### Tuning the band gap of Sr2TiO4 (I4/mmm) by pressure

This section determines, by calculation with SCAN in VASP, the pressure that gives Sr2TiO4 (I4/mmm) a band gap of 2.598 eV to within 0.009 eV. The crystal structures had previously been relaxed with PBEsol. At settings other than 0, 5, 10 and 15 GPa, no runs could be done.

Starting at 10 GPa, one obtains 2.550 eV. Being too low, the result calls for a change of setting whose direction is not yet known. The run at 5 GPa gives 2.492 eV. A straight line fitted through the two latest points meets the target near 14.1 GPa. The closest setting available, 15 GPa, yields 2.602 eV. This result is close enough to the target of 2.598 eV, so the search stops here, after three runs in total.